The question here is at which biaxial strain in the (0001) plane the mean nearest-neighbour distance of Pb3SeS2 (P-3m1) reaches 2.9846 Å, within 0.0010 Å. We answer it with WC calculations in SIESTA. The list of possible settings is short: -3, -2, -1 and 0 %. Nothing outside that list can be run.

At 0 %, our first calculation comes out at 2.9926 Å.

Here the physics tells us where to go: stretching a crystal usually moves its atoms apart. Our value is too high, so we step to -1 % and get 2.9840 Å.

This is close enough to 2.9846 Å, and we can stop after two runs.

An interpolation between the runs suggests that exactly 2.9846 Å is reached at about -0.93 %.